The task is to find the biaxial strain in the (0001) plane at which HfN (NiAs type) has an in-plane stress of -5.0 GPa, within 0.6 GPa. The calculations use PBE in SIESTA. Results can be obtained at -1, -0.5, +0.5 and +1 % only.

At +1 %, the first calculation gives 5.8 GPa. So far the value is too high. It is known that more stretching needs more tensile stress. This points to +0.5 % as the next setting. The result is 2.9 GPa. Joined by a straight line, the last two runs reach the target at about -0.86 %. So the next run is at -1 %, the nearest setting available. It gives -6.1 GPa. The target lies between the results at -1 % and +0.5 %. So the next run is at -0.5 %, between them. It gives -3.1 GPa. The search ends without a match. Between the neighbouring settings -1 % and -0.5 %, the results bracket -5.0 GPa. Neither is close enough. The best is -1 %, with -6.1 GPa. A straight line puts the target at about -0.82 %.

Each run above appears in the table below. The rows follow the order of the runs.

| strain (%) | in-plane stress (GPa) |
|---|---|
| 1 | 5.8 |
| 0.5 | 2.9 |
| -1 | -6.1 |
| -0.5 | -3.1 |